Task: among 12 crystals of space group Amm2, find one with a minimum optical phonon frequency of 170 cm⁻¹ to within 3 cm⁻¹. Candidates are calculated one after another with SevenNet-l3i5 in SevenNet.

Earlier calculations give the bulk modulus for all candidates, collected in this table.

| candidate | bulk modulus (GPa) |
|---|---|
| CsB3C5 | 89.4 |
| Mg14SiAs | 33.9 |
| MgZn2CdS4 | 53.9 |
| K2NbSbO6 | 131.1 |
| TaNbB2 | 259.1 |
| TiAl4Cu | 98.8 |
| Cu5AgSb2 | 86.8 |
| Pd4Pt2Si2Ge | 169.2 |
| Hf3NbO8 | 167.0 |
| TaNbSi4 | 172.7 |
| TaNbW2Mo2 | 254.5 |
| Zn3GaNi3Sb | 122.9 |

Among crystals of space group Amm2, a higher bulk modulus mostly goes with a higher minimum optical phonon frequency in earlier results. We use that to guide the choice. First candidate: Zn3GaNi3Sb, with a minimum optical phonon frequency of 42 cm⁻¹. Below target. Next is TaNbB2, with a higher bulk modulus (259.1 GPa). Result: 168 cm⁻¹. This is the crystal we were looking for, found after two runs.